We look for the pressure that brings the maximum zone-centre phonon frequency without LO shift of Hf2GeSnO8 (Immm) to 796.4 cm⁻¹, allowing a deviation of 3.0 cm⁻¹. The runs are MACE-MPA-0 calculations carried out in MACE 0.3.16. Here the available settings are 0, 2.5, 5, 7.5 and 10 GPa, and results exist for no others.

A first calculation at 2.5 GPa yields 766.2 cm⁻¹. That lies below the target. To learn which way to move, we add a run at 0 GPa, which gives 751.1 cm⁻¹.

On a straight line through the last two points, the target lies at about 7.5 GPa. The closest setting we can use is 7.5 GPa, and there the result is 795.2 cm⁻¹. The search is finished after three runs, since 795.2 cm⁻¹ at 7.5 GPa meets the target of 796.4 cm⁻¹.